Problem: at which pressure does the lattice parameter b of Ge4Te3Se (Pm) reach 8.0144 Å, within 0.0100 Å? We answer this with PBEsol calculations in GPAW 26.7.0. Calculations are available only at the following settings: 0, 2, 4 and 6 GPa.

The first run, at 0 GPa, gives 8.1826 Å. So far the result is too high. We know that pressure usually shortens the lattice parameters. Following that, the next run uses 4 GPa and yields 8.0376 Å. The direction was right, the distance too short. Going on to 6 GPa yields 7.9746 Å. Since 4 GPa and 6 GPa are neighbours and their results straddle 8.0144 Å without either falling within the tolerance, no available setting fits. The best we can do is 4 GPa, at 8.0376 Å. Drawing a straight line between the two results, the target is reached at about 4.7 GPa.

Gathered in one place, the runs of this exercise are listed below in the sequence in which they were made.

```
pressure (GPa)   b (Å)
0               8.1826
4               8.0376
6               7.9746
```